Calculations with PBE in GPAW 26.7.0 determine the ionisation energy of 9 films with (0001) faces, one at a time, until one comes to 8.230 eV, within 0.200 eV. Geometries were taken from a prior relaxation with PBEsol. Earlier calculations provide the band gap of all candidates. They are listed here.

| candidate | crystal structure | film | band gap (eV) |
|---|---|---|---|
| SiO2(0001) | – | 9 Å, O at the surface | 3.8 |
| Al2O3(0001) | R-3c | 4.3 Å | 3.4 |
| Mg2Pt3O8(0001) | R-3m | 14.5 Å | 1.4 |
| K3Sb(0001) | P6_3/mmc | 21.4 Å | 0.5 |
| GeO2(0001) | P3_121 | 9.5 Å | 3.8 |
| C(0001) | P6_3/mmc | 18.7 Å, H-capped | 2.2 |
| ScAl3O6(0001) | – | 9 Å, Sc at the surface | 1.7 |
| Si15P2N18(0001) | – | 7 Å, P at the surface | 1.4 |
| In2O3(0001) | R-3c | 7.2 Å | 1.7 |

The choice among films with (0001) faces is guided by earlier results. Within films with (0001) faces, a larger band gap mostly comes with a higher ionisation energy.

For ScAl3O6(0001), the first candidate, the ionisation energy comes out as 2.842 eV.

Too low, so the search moves to a larger band gap. SiO2(0001), with 3.8 eV, gives 8.354 eV.

This is the crystal that was looked for, and the search ends.